## Volume per atom of Mg2SiSnN4 (I-4) as a function of biaxial strain in the (100) plane

For Mg2SiSnN4 (I-4), which biaxial strain in the (100) plane gives a volume per atom of 12.570 Å³, within 0.020 Å³? Each run is a PBE calculation in VASP. Only the following settings are available: -1.5, -0.75, 0, +0.75 and +1.5 %.

At 0 %, the first run gives 12.474 Å³.

Because stretching a crystal usually gives it more volume and the current value is too low, the next setting to try is +0.75 %. This yields 12.566 Å³. That meets the tolerance, and the search stops after two runs.